Here, 10 crystals that contain mercury are candidates, and the task is to find one whose band gap is 0.222 eV, within 0.020 eV. Band gap is calculated for each in turn with AM05 in Elk. Relaxation of the structures had been done with r2SCAN in advance.

Known values of mean atomic mass for all candidates are as follows.

| candidate | mean atomic mass (u) |
|---|---|
| Be2Hg2SeS3 (P3m1) | 74.3 |
| HgSnSe (Cmme) | 132.8 |
| CdHgSn2Se2 (Pccm) | 118.1 |
| HgPtSi (half-Heusler) | 141.3 |
| MgHgS2 (R3m) | 72.3 |
| ZnHgSe2 (P3m1) | 106.0 |
| Mg2Hg2SeS3 (P3m1) | 78.1 |
| CdHgSeS (Pmm2) | 106.0 |
| MgHgTe2 (R3m) | 120.0 |
| Zn2Hg2SeS3 (P3m1) | 88.4 |

The choice is guided by earlier results for crystals that contain mercury: those with a higher mean atomic mass mostly have a smaller band gap.

HgSnSe is the first candidate. Its band gap is 0.000 eV. CdHgSn2Se2 follows, as its mean atomic mass of 118.1 u is lower and the last result was too low. The result is 0.000 eV. Too low. Next comes ZnHgSe2, whose mean atomic mass is lower at 106.0 u, and it gives 0.000 eV. Since the result is too low, Zn2Hg2SeS3 is chosen for its lower mean atomic mass (88.4 u). It gives 0.220 eV. The search is complete, since this crystal's result is within the tolerance.